The task was to find the biaxial strain in the (001) plane at which the volume per atom of CoNi2IrSi4 (Pm) reached 12.56 Å³, within 0.03 Å³. This was determined with PBE calculations in CP2K 2026.2. The calculations could be set up at -2.4, -1.2, 0, +1.2 and +2.4 % and at no other settings.

Run one was done at 0 % and gave 12.74 Å³.

The last result was too high. The next setting, −1.2 %, was chosen on the side indicated by the fact that stretching a crystal usually gives it more volume. It gave 12.58 Å³. This was within the tolerance, and the search ended after two runs.